Among 10 crystals of two elements, we seek an elastic constant C12 of 136.43 GPa, allowing a deviation of 4.00 GPa. Calculations with r2SCAN+rVV10 in the unnamed plane-wave code proceed one candidate at a time.

Earlier calculations give the formation energy of each candidate, as the following table lists.

| candidate | formation energy (eV/atom) |
|---|---|
| Al2O3 (R-3) | −3.291 |
| Se2C (Pa-3) | 0.681 |
| MoSe2 (P6_3/mmc) | −0.756 |
| InTe (P6_3/mmc) | −0.438 |
| WTe2 (P6_3/mmc) | −0.083 |
| ZrC (rock salt) | −1.077 |
| InGe (zinc blende) | 0.277 |
| CdI2 (R-3m) | −0.980 |
| In2S3 (R-3c) | −0.833 |
| MoTe2 (P6_3/mmc) | −0.306 |

The choice of the next candidate follows a trend seen in earlier results for crystals of two elements: a higher formation energy mostly comes with a lower elastic constant C12.

The search starts with ZrC. Its elastic constant C12 is 108.57 GPa. This result is too low, so we turn to a crystal with a lower formation energy: Al2O3, whose formation energy is −3.291 eV/atom. It gives 136.68 GPa. This crystal matches the target 136.43 GPa and ends the search after two runs.